### Setting the lattice parameter c of YTaO4 (P-4m2) by adjusting the pressure

At what pressure does YTaO4 (P-4m2) reach a lattice parameter c of 5.2409 Å, to within 0.0060 Å? Calculations with PBEsol in VASP 6.6.1 answer this. The runs are restricted to 0, 2.5, 5, 7.5 and 10 GPa. No other settings can be used.

At 0 GPa, the first value obtained is 5.3354 Å. So far the result is too high, and we know that pressure usually shortens the lattice parameters. That points to 5 GPa as the next setting. It gives 5.2700 Å. On a straight line through the two most recent points, the target would be met at about 7.2 GPa. The closest available setting, 7.5 GPa, gives 5.2408 Å. This meets the target of 5.2409 Å within the tolerance, so no further runs are needed.